**Searching crystals of space group P3m1 for a target density of states near the Fermi level**

Out of 8 crystals of space group P3m1, we want one whose density of states near the Fermi level comes to 0.860 states/eV per atom, with a tolerance of 0.005 states/eV per atom. The density of states near the Fermi level is computed with LDA in GPAW 26.7.0, one candidate after another. Before running these calculations, we relaxed all structures with r2SCAN+rVV10. Each candidate comes with a known mean atomic mass, listed below.

| candidate | mean atomic mass (u) |
|---|---|
| Hf2TeS3 | 96.79 |
| TaSi3Ge2C2 | 54.31 |
| InB3As2N2 | 40.64 |
| MoSnS4 | 57.15 |
| HfWSe2S2 | 97.40 |
| ZrWSe2S2 | 82.85 |
| TiWSe2S2 | 75.63 |
| ReSnTe4 | 135.89 |

Within crystals of space group P3m1, earlier results link the two properties. Crystals with a higher mean atomic mass mostly have a higher density of states near the Fermi level, and we pick the next candidate with this in mind.

The search begins with TaSi3Ge2C2. Its density of states near the Fermi level is 0.365 states/eV per atom. To bring the result up, we choose ReSnTe4, whose mean atomic mass of 135.89 u is higher. Its result is 0.858 states/eV per atom. Its value is close enough to 0.860 states/eV per atom, which makes it the crystal we wanted. The search took two runs.